The question is which of 15 crystals of space group Pmc2_1 has a band gap of 0.91 eV, within 0.09 eV. I answer it by calculating the candidates one after another with rVV10 in the unnamed plane-wave code. Here is the mean atomic mass of every candidate, known in advance.

```
candidate,mean atomic mass (u)
AlInP2,50.94
Pb2SO,115.61
GeSnSeS,75.59
TiSnSe4,80.41
Sn2SeS,87.11
Pb2TeSe,155.24
H4SeCN2,15.38
SnPbSeS,109.24
GeSnTe2,111.63
GeSnSe2,87.32
GePbSe2,109.44
Ge2TeS,76.23
H4CSN2,9.51
GeSnS2,63.86
WMoO6,46.97
```

Earlier results for crystals of space group Pmc2_1 show that those with a higher mean atomic mass mostly have a smaller band gap, and I used this to guide my choice.

Starting with Pb2TeSe, I get 0.45 eV for the band gap.

The value is too low. So the next pick is Pb2SO, whose mean atomic mass is lower, at 115.61 u. It gives 0.78 eV.

Drawing a straight line through the two latest results suggests a mean atomic mass of roughly 100.00 u. The closest remaining crystal is SnPbSeS, at 109.24 u, which yields 0.57 eV.

The rule of thumb failed for SnPbSeS, whose result moved away from the target. The mean atomic mass alone does not settle it, so the search continues. Since the result is too low, I moved to GeSnSe2, whose mean atomic mass is lower at 87.32 u. The result is 0.65 eV.

A straight line through the last two results puts the target at a mean atomic mass of about 16.08 u. Of the remaining candidates, H4SeCN2 comes nearest (15.38 u), and it gives 2.63 eV.

From a linear estimate over the last two runs, the mean atomic mass should be about 77.87 u. The closest remaining candidate is Ge2TeS at 76.23 u, which gives 0.86 eV.

I therefore ended the search here, since this is the crystal I set out to find.